## Matching of a target ionisation energy within a set of films with (010) faces

Calculations with HSE06@PBE in GPAW 26.7.0 are used to find, among 14 films with (010) faces, a crystal whose ionisation energy equals 6.461 eV to within 0.080 eV. Only one candidate is calculated at a time. The geometries were not relaxed in these calculations but had been optimized earlier with PBE. The candidates are listed below together with their band gap, taken from earlier calculations.

| candidate | crystal structure | film | band gap (eV) |
|---|---|---|---|
| BaAg2SnSe4(010) | I222 | 3.9 Å | 2.67 |
| Ga3As2P(010) | Imm2 | 6.0 Å | 1.05 |
| AlAgTeSe(010) | Cc | 13.2 Å | 2.29 |
| Al4As3P(010) | Cm | 6.0 Å | 1.01 |
| AlGa3InAs5(010) | Cm | 8.3 Å | 1.70 |
| AlGa2SbP2(010) | – | 12 Å, Sb at the surface | 0.75 |
| MgZnO2(010) | C2/m | 7.6 Å | 2.45 |
| Al2GaSb3(010) | Imm2 | 6.6 Å | 0.62 |
| AlH3(010) | Pnnm | 11.1 Å | 3.93 |
| Ge2Sn2Te3Se(010) | Cm | 4.3 Å | 1.22 |
| GaInAsP(010) | Cm | 8.3 Å | 1.75 |
| Si2GeN4(010) | P2_1/m | 6.0 Å | 2.80 |
| Li2PdO2(010) | Immm | 7.6 Å | 2.77 |
| ZrGeO4(010) | Cmmm | 6.8 Å | 3.57 |

Candidates were chosen with reference to earlier results for films with (010) faces, which show that a larger band gap mostly goes with a higher ionisation energy.

1. Starting with Al2GaSb3(010), a value of 5.034 eV is obtained.
2. As the value falls short of the target, a candidate with a larger band gap is chosen, namely GaInAsP(010) (1.75 eV), which yields 5.456 eV.
3. With the result below the target, Li2PdO2(010) is selected next for its larger band gap of 2.77 eV. This yields 5.462 eV.
4. Since the value is too low, the search moves to a larger band gap. For ZrGeO4(010), with 3.57 eV, 8.822 eV is obtained.
5. A straight line through the last two results places the target at a band gap of about 3.01 eV. Of the remaining candidates, Si2GeN4(010) (2.80 eV) comes closest and gives 7.026 eV.

The search for a crystal with 6.461 eV was ended after five runs. The results indicate that such a crystal should have a band gap between 2.77 eV and 2.80 eV, yet the untried candidates all lie outside this range. The closest result is that of Si2GeN4(010), 7.026 eV.